Progress on adjusting biaxial strain in the (001) plane to bring the mean nearest-neighbour distance of MgZn2O3 (Cm) to a target value

Using LDA in VASP, we search for the biaxial strain in the (001) plane that brings the mean nearest-neighbour distance of MgZn2O3 (Cm) to 1.9546 Å, accepting any result within 0.0010 Å. We can run the calculation at -1.6, -0.8, 0, +0.8 and +1.6 %, but not at settings between these values.

At -0.8 %, the starting point, the result is 1.9430 Å. Our current value was too low. Physics helps here: stretching a crystal usually moves its atoms apart. That fixes the side of the next setting, +0.8 %, and the run there gave 1.9544 Å. We stop here. At +0.8 % the result is 1.9544 Å, close enough to 1.9546 Å, and two runs were needed.